Calculations with PBE in Quantum ESPRESSO were run one candidate at a time to find which of 14 crystals of space group I4/mmm had a Debye temperature of 228.2 K, within 30.0 K.

The mean atomic mass of each candidate was already known and is listed below.

```
candidate    mean atomic mass (u)
Sc2GaN3                     33.61
YSc2N3                      36.81
Sc2AlN3                     26.49
Au                         196.97
Pb3SeS2                    127.45
Li4AgCl5                    31.29
Na4BrCl3                    34.78
Cs2CdCl4                    74.29
NiCuSn                      80.32
Cs2Ca2BrCl5                 60.31
Cs2CdF4                     64.89
Sc4AlN5                     27.68
YSc2InN4                    43.71
TiH2                        16.63
```

For crystals of space group I4/mmm, earlier results had shown that the mean atomic mass and the Debye temperature mostly moved in opposite directions, with a higher mean atomic mass giving a lower Debye temperature. We relied on this when choosing. The first candidate was Cs2CdF4, whose Debye temperature came out at 194.2 K. Because the last result was too low, Cs2Ca2BrCl5, with a lower mean atomic mass of 60.31 u, was calculated next and gave 213.1 K. The calculation for Cs2Ca2BrCl5 gave 213.1 K, which met the target of 228.2 K. In total, two runs were needed.